**Searching crystals of the NiAs type for a given density**

Which of 13 crystals of the NiAs type has a density of 11.7 g/cm³, to within 0.3 g/cm³? The density is calculated with HSE06 in the unnamed code, one candidate at a time. Each candidate's mean atomic mass is known beforehand. The values are as follows.

```json
[
  {"candidate": "HfS", "mean atomic mass (u)": 105},
  {"candidate": "TaN", "mean atomic mass (u)": 97},
  {"candidate": "TaS", "mean atomic mass (u)": 107},
  {"candidate": "CaTe", "mean atomic mass (u)": 84},
  {"candidate": "TiSn", "mean atomic mass (u)": 83},
  {"candidate": "ZnTe", "mean atomic mass (u)": 96},
  {"candidate": "CdTe", "mean atomic mass (u)": 120},
  {"candidate": "MgTe", "mean atomic mass (u)": 76},
  {"candidate": "TiGe", "mean atomic mass (u)": 60},
  {"candidate": "TiSi", "mean atomic mass (u)": 38},
  {"candidate": "NbSe", "mean atomic mass (u)": 86},
  {"candidate": "InAu", "mean atomic mass (u)": 156},
  {"candidate": "AuSi", "mean atomic mass (u)": 113}
]
```

For crystals of the NiAs type, earlier results link a higher mean atomic mass with a higher density in most cases. That trend steers the choice of candidate. First candidate: CaTe. It gives 4.2 g/cm³. The result falls short. Choosing a higher mean atomic mass leads to InAu (156 u), which gives 11.5 g/cm³. That result meets the target of 11.7 g/cm³, and the search stops after two runs.